# Solution: a crystal among films with (10-11) faces that contain nickel with a set net spin moment per atom

The task is to find, among 10 films with (10-11) faces that contain nickel, one whose net spin moment per atom is 0.63 μB to within 0.05 μB. Each candidate is calculated separately with PBEsol in VASP. From earlier calculations we know the density of states near the Fermi level of each candidate. These values are collected below.

| candidate | crystal structure | film | DOS within 0.2 eV of the Fermi level (states/eV per atom) |
|---|---|---|---|
| Ni3Au2(10-11) | R-3m | 4.7 Å | 1.65 |
| Ni2Pt(10-11) | P-3m1 | 6.4 Å | 1.65 |
| Co2Ni2Cu(10-11) | R-3m | 4.2 Å | 1.32 |
| Ni4Pd(10-11) | R-3m | 4.4 Å | 1.82 |
| Fe2Ni(10-11) | CdI2 type | 9.9 Å | 1.20 |
| Fe2Ni3(10-11) | R-3m | 6.4 Å | 1.24 |
| Ni(10-11) | hcp | 7.5 Å | 2.00 |
| FeNi2Pt2(10-11) | R-3m | 6.9 Å | 1.46 |
| FeNi(10-11) | R-3m | 8.5 Å | 1.03 |
| Fe3Ni2(10-11) | R-3m | 9.9 Å | 1.21 |

Among films with (10-11) faces that contain nickel, a higher density of states near the Fermi level mostly goes with a smaller net spin moment per atom, according to earlier results. We use this to choose the next candidate.

The search starts with Co2Ni2Cu(10-11), which gives 0.97 μB. Since the value is too high, we choose FeNi2Pt2(10-11), whose density of states near the Fermi level is higher, at 1.46 states/eV per atom. Its result is 0.88 μB. A linear estimate based on the last two results points to a density of states near the Fermi level of about 1.85 states/eV per atom. We take Ni4Pd(10-11), whose density of states near the Fermi level of 1.82 states/eV per atom is closest among those left, and get 0.66 μB. This is the crystal we were looking for, so the search ends here.